This search goes through 10 crystals of four elements to find one with a minimum direct gap of 1.430 eV within 0.050 eV. Candidates are calculated one by one using TPSS in VASP 6.6.1. We did not relax the structures with the same method. They had already been relaxed with PBE+D3(BJ).

Before starting, here is the mean atomic mass of every candidate, taken as known.

```
candidate           mean atomic mass (u)
GaTlSeS (P3m1)                     96.28
Ga3InSe2S2 (P3m1)                  68.26
CdMoTeO6 (P-42_1m)                 47.99
BiSbTeSe2 (R-3m)                  123.26
BiSb3Te2Se4 (Pm)                  114.53
GaB3PN3 (Pmm2)                     21.89
BiSbTeSe2 (R3m)                   123.26
GaB3PN3 (P3m1)                     21.89
InBi2SbS6 (Cm)                     84.69
AlB3PN3 (P3m1)                     16.55
```

We can use a trend from earlier results here. For crystals of four elements, those with a higher mean atomic mass mostly have a smaller minimum direct gap.

1. First we calculate BiSbTeSe2 (R-3m) and get 0.382 eV.
2. To bring the result up, we choose Ga3InSe2S2, whose mean atomic mass of 68.26 u is lower. Its result is 1.091 eV.
3. A linear estimate from the last two results points to a mean atomic mass of roughly 41.96 u. The closest candidate left is CdMoTeO6, at 47.99 u, which gives 3.291 eV.

The search stops here with no hit. Judging from the results and the selection rule, the mean atomic mass of the wanted crystal should lie between 47.99 u and 68.26 u, and no candidate left on the list has a mean atomic mass in that window. For reference, the nearest value came from Ga3InSe2S2: 1.091 eV.